At which strain along [100] under uniaxial stress does the volume per atom of AuO2F6 (P-1) reach 12.973 Å³, within 0.006 Å³? We answer this with rev-vdW-DF2 calculations in VASP. Only the settings -3, -2, -1 and 0 % are available for runs.

The first run, at -1 %, gives 12.932 Å³. So far the result is too low. We know that stretching a crystal usually gives it more volume. This points to 0 % as the next setting, which gives 12.973 Å³. The value is close enough to the target, so the search ends after two runs.